Solving for biaxial strain in the (110) plane: the mean nearest-neighbour distance of CoCu2 (I4/mmm)

We look for the biaxial strain in the (110) plane that brings the mean nearest-neighbour distance of CoCu2 (I4/mmm) to 2.460 Å within 0.001 Å, using vdW-DF-cx in SIESTA. Only -1, 0, +1 and +2 % are available as settings for the runs.

We start at 0 % and obtain 2.466 Å.
The result lies above the target. To find the direction, we run at -1 %, which yields 2.471 Å.
The linear estimate from the last two runs points to about +1.2 %. We run at +1 %, the closest available setting, and obtain 2.460 Å.
That is close enough to the target 2.460 Å, and the search ends. It takes three runs in total.